# Looking through crystals that contain aluminium for a target volume per atom

Here is how I searched the 11 crystals that contain aluminium for one with a volume per atom of 26.974 Å³, to within 0.600 Å³. Each volume per atom was calculated separately with MACE-MPA-0 in MACE. The mean atomic mass, which did not need calculating, is given for each candidate in the table below.

```
candidate  structure  mean atomic mass (u)
Al3Ni           Pnma                 34.91
Al3Cu         I4/mmm                 36.12
Al5BN6          P3m1                 19.15
AlIn4SbP4        I-4                 73.19
ZnAlGaS4         I-4                 41.48
Al6Cu2Ru      I4/mmm                 43.34
Al5BO             C2                 23.10
AlSbO4        P3_121                 35.46
Al5Ni4Pt      P4/mmm                 56.48
BaZrAl2O6        R32                 37.85
AlIn6As7          Cm                 88.60
```

The choice was guided by earlier results for crystals that contain aluminium, where those with a higher mean atomic mass mostly also have a larger volume per atom.

My first choice was Al5BO, and its volume per atom turned out to be 17.574 Å³. This was too low, which called for a higher mean atomic mass. I chose Al5Ni4Pt at 56.48 u, and the result was 12.508 Å³. The rule of thumb failed for Al5Ni4Pt, whose result lay further from the target, so the mean atomic mass alone does not settle it. The search continued from that point. To bring the value up, the next candidate needed a higher mean atomic mass, so I took AlIn6As7 (88.60 u), which gave 28.692 Å³. To bring the value down, the next candidate needed a lower mean atomic mass, so I took AlIn4SbP4 (73.19 u), which gave 26.696 Å³. This is therefore the crystal the search was meant to find, reached after four runs.